The aim is to find the biaxial strain in the (001) plane at which CdSnSb2 (I-42d) has an in-plane stress of -0.668 GPa, within 0.070 GPa. Each run is an optB88-vdW calculation in CP2K. Runs are possible at -1.5, -0.75, +0.75 and +1.5 % only.

The first run, at +1.5 %, gives 0.661 GPa.

Value too high. The correction follows from the fact that more stretching needs more tensile stress, so -0.75 % is run next and gives -0.334 GPa.

The last two results, joined by a straight line, reach the target at about -1.51 %. At -1.5 %, the nearest available setting, the result is -0.695 GPa.

That meets the target of -0.668 GPa. Search complete.

The runs are summarized below in the order in which they were performed.

| strain (%) | in-plane stress (GPa) |
|---|---|
| 1.5 | 0.661 |
| -0.75 | -0.334 |
| -1.5 | -0.695 |